Searching crystals of space group P2 for a target longitudinal speed of sound

The aim is to find, among 12 crystals of space group P2, a crystal whose longitudinal speed of sound is 5.100 km/s within 0.100 km/s. Each candidate is calculated in turn with PET-OMat-S in UPET.

Known for all candidates is the mean atomic mass, listed here:

| candidate | mean atomic mass (u) |
|---|---|
| MgZnTe2O8 | 39.41 |
| Co3Ir4Ru | 130.84 |
| Al2Ga2SbAs2P | 62.00 |
| CrMoSb4 | 105.83 |
| ZnCdW2Se8 | 98.10 |
| NiAuSn6Bi2 | 138.59 |
| HfTiTa2Si8 | 67.74 |
| MgCdW2O8 | 52.70 |
| MgHgW2O8 | 60.05 |
| MgZnW2O8 | 48.78 |
| HfV2WO8 | 49.35 |
| ZrHfTiMoO8 | 45.13 |

Among crystals of space group P2, a higher mean atomic mass mostly goes with a lower longitudinal speed of sound, according to earlier results. The choice of candidate follows this.

Calculated first, CrMoSb4 gives a longitudinal speed of sound of 3.675 km/s. That is too low, so a crystal with a lower mean atomic mass comes next: Al2Ga2SbAs2P, with 62.00 u. It gives 5.125 km/s. Its result matches the target of 5.100 km/s within the tolerance, and the search stops after two runs.